# Finding the pressure that gives NiAu3 (Cu3Au type) a chosen minimum optical phonon frequency

The question is what pressure brings the minimum optical phonon frequency of NiAu3 (Cu3Au type) to 97.1 cm⁻¹, give or take 0.5 cm⁻¹. It is settled by PBEsol calculations in GPAW. Calculations are limited to 0, 2, 4, 6 and 8 GPa.

First run at 8 GPa: the result is 102.0 cm⁻¹. The first run used the setting at one end of the range, and its value was too high. Only settings on one side remain, so 6 GPa is next. It gives 99.5 cm⁻¹. A straight line through the last two runs reaches the target at about 4.1 GPa. The nearest available setting, 4 GPa, gives 96.9 cm⁻¹. The result is within the tolerance. The search is complete after three runs.